Which of these 15 crystals that contain gold has a minimum direct gap of 2.03 eV, within 0.07 eV? We find out by calculating minimum direct gap for one candidate after another with r2SCAN in VASP. The geometries come from an earlier relaxation with PBE. The table below gives the mean atomic mass for all candidates, known in advance.

| candidate | mean atomic mass (u) |
|---|---|
| Li7AuO4 (R-3m) | 25.8 |
| LiAuO2 (C2/c) | 59.0 |
| AlAuO2 (P6_3/mmc) | 64.0 |
| Rb4AuRhC4 (P-3m1) | 69.0 |
| Rb3K3Au2O2 (P-4m2) | 80.0 |
| AlAuO3 (C2/c) | 54.4 |
| Cs5AuSb2 (R-3m) | 138.1 |
| ScAuSn (half-Heusler) | 120.2 |
| Au2AsPO8 (C2) | 52.3 |
| InAuO3 (C2/c) | 72.0 |
| KAu3S2 (C2/m) | 115.7 |
| AuSbO2 (P4mm) | 87.7 |
| AgAu3S2 (C2/m) | 127.1 |
| Cs2Au2Br5Cl (Fmm2) | 109.5 |
| AuSbS2 (C2/c) | 95.7 |

Looking at earlier results for crystals that contain gold, we see that a higher mean atomic mass usually comes with a smaller minimum direct gap. That tells us where to look. Starting with Rb3K3Au2O2, the result is 0.40 eV. Too low. Next is Li7AuO4, whose mean atomic mass is lower at 25.8 u, and it gives 3.16 eV. From a straight line through the last two results, the target sits at about 48.0 u in mean atomic mass. Nearest of the remaining candidates is Au2AsPO8 (52.3 u), which gives 2.06 eV. That's within the tolerance of the target, so we have found our crystal.